At which share of Ca replaced by Mg does the lattice parameter a of CaS (rock salt) reach 5.5265 Å, within 0.0200 Å? Calculations with PBEsol in Quantum ESPRESSO 7.5 answer this. At settings other than 0, 25, 50, 75 and 100 %, no runs can be done.

With 0 % as the starting point, the value is 5.6316 Å. Starting from an extreme setting gave a value that was too high. That leaves settings on one side only, and 25 % comes next, with a result of 5.5397 Å. This falls within the tolerance, so the search for 5.5265 Å ends with two runs.